### Search over pressure for a target lattice parameter a of NaCoO2 (R-3m)

Using PBE in SIESTA, I searched for the pressure at which NaCoO2 (R-3m) has a lattice parameter a of 2.908 Å, within 0.003 Å. Only the settings 0, 2.5, 5, 7.5 and 10 GPa are open to calculation here.

At 7.5 GPa, the first run gives 2.897 Å. The current value is too low. From physics, pressure usually shortens the lattice parameters. The next setting is therefore 2.5 GPa, and there the value is 2.923 Å. The linear estimate from the last two runs is about 5.4 GPa. I used 5 GPa, the nearest setting available, and it gives 2.909 Å. The result meets the target of 2.908 Å within the tolerance, so the search ends after three runs.